### A target Fermi velocity among crystals of space group P-6m2

Which of these 9 crystals of space group P-6m2 reaches a Fermi velocity of 3.546 ×10⁵ m/s? A miss of up to 0.100 ×10⁵ m/s is allowed. We compute the Fermi velocity of one candidate after another, using PW91 in GPAW. The geometries come from an earlier relaxation with PBE.

For each candidate we already have the mean atomic mass:

| candidate | mean atomic mass (u) |
|---|---|
| Fe2TeSe | 80 |
| Fe2CoPd | 69 |
| GaIr2Pb | 165 |
| CoNi2Pd | 71 |
| Zn2TeSe | 84 |
| Mn2BiSb | 110 |
| HfWN2 | 98 |
| ZrVN2 | 43 |
| Cd2TeSe | 108 |

Earlier results for crystals of space group P-6m2 show a pattern. Those with a higher mean atomic mass mostly have a higher Fermi velocity. This guides our choice.

Our first choice is Zn2TeSe. The calculation gives 5.003 ×10⁵ m/s.

This is above the target. Next comes ZrVN2, whose mean atomic mass is lower: 43 u. It gives 3.494 ×10⁵ m/s.

This crystal meets the target of 3.546 ×10⁵ m/s. The search is complete.